## Crystals that contain bismuth: selection by formation energy

The aim is to find, among 13 crystals that contain bismuth, one with a formation energy of −0.994 eV/atom to within 0.090 eV/atom. Candidates are calculated one after another using PBEsol in Quantum ESPRESSO 7.5. The table below gives the mean atomic mass of each candidate, which is available in advance.

| candidate | structure | mean atomic mass (u) |
|---|---|---|
| Li7BiO6 | R3 | 25.3 |
| GeBi2Te2Se2 | R-3m | 129.1 |
| Bi4PClO4 | C2/m | 96.6 |
| LaYScBiO6 | Pm | 57.8 |
| SiPbBi2 | P3m1 | 163.3 |
| Cd2BiSbO6 | R3 | 65.2 |
| AlGaBiAs | P3m1 | 95.2 |
| Al2GaBi3 | P3m1 | 125.1 |
| Fe2RuBiO6 | R3 | 51.8 |
| AgBiTe2 | R-3m | 143.0 |
| Y3BiCl12 | Im-3m | 56.3 |
| ZrWBi2O8 | C2 | 68.4 |
| LiV2BiO7 | C2 | 39.1 |

Guided by earlier results for crystals that contain bismuth, in which a higher mean atomic mass mostly came with a higher formation energy, the search picks its candidates accordingly.

The search starts with LaYScBiO6, whose formation energy is found to be −2.829 eV/atom. Too low a result leads to GeBi2Te2Se2, a candidate with a higher mean atomic mass (129.1 u). The calculation gives −0.042 eV/atom. From a straight line through the two latest points, a mean atomic mass of about 104.7 u is expected to meet the target. Next comes Bi4PClO4, whose mean atomic mass of 96.6 u is the closest available, with a result of −0.944 eV/atom. This crystal is therefore the one sought, and the search ends.